## Finding the biaxial strain in the (0001) plane that gives GaInSb2 (R3m) the wanted volume per atom

To find out at which biaxial strain in the (0001) plane the volume per atom of GaInSb2 (R3m) equals 31.62 Å³ within 0.05 Å³, a series of PBE+D3(BJ) runs was made in CP2K 2026.2. Runs exist for -2.4, -1.6, -0.8 and 0 % and for no other settings.

Starting at 0 %, we get 32.33 Å³.

The value so far is too high. Since stretching a crystal usually gives it more volume, the next setting to try is -1.6 %, which gives 31.62 Å³.

That is within the tolerance, so the search stops here.